We look for a crystal among 9 crystals of three elements with a density of 6.6 g/cm³, to within 0.3 g/cm³. Each run covers one candidate, with AM05 in VASP. The mean atomic mass is available for all candidates:

| candidate | structure | mean atomic mass (u) |
|---|---|---|
| TaNbSe8 | P422 | 90.6 |
| Nb2SnC | P6_3/mmc | 79.1 |
| Hf2CN | P4/mmm | 95.7 |
| V6OsGe | Pm-3 | 71.1 |
| Ga2PdPt | P4/mmm | 110.2 |
| In3AsP2 | P3m1 | 80.2 |
| Sc3Ge2Cl | P-3m1 | 52.6 |
| ZnGeP2 | I-42d | 50.0 |
| NiPtSi2 | Pmn2_1 | 77.5 |

Earlier results show that for crystals of three elements the mean atomic mass and the density mostly rise together: a higher mean atomic mass, a higher density. The choice follows this rule. Starting with In3AsP2, we obtain a density of 5.0 g/cm³. Below target. The next candidate, TaNbSe8, has a higher mean atomic mass of 90.6 u and gives 6.8 g/cm³. The target of 6.6 g/cm³ is met, and the search ends with this crystal.